Biaxial strain in the (001) plane as a route to a target in-plane stress in SnSiO4 (Pc)

This search looks for the biaxial strain in the (001) plane at which the in-plane stress of SnSiO4 (Pc) equals −0.8 GPa, to within 0.1 GPa. All runs are done with MACE-MPA-0 in MACE. Only -2, -1, +1 and +2 % are possible as settings for the runs.

At −2 %, the first value is −1.5 GPa. So far the result is too low. It is known that more stretching needs more tensile stress. This points to −1 % as the next setting, which gives −0.8 GPa. That lies within the tolerance around the target of −0.8 GPa. The search stops here.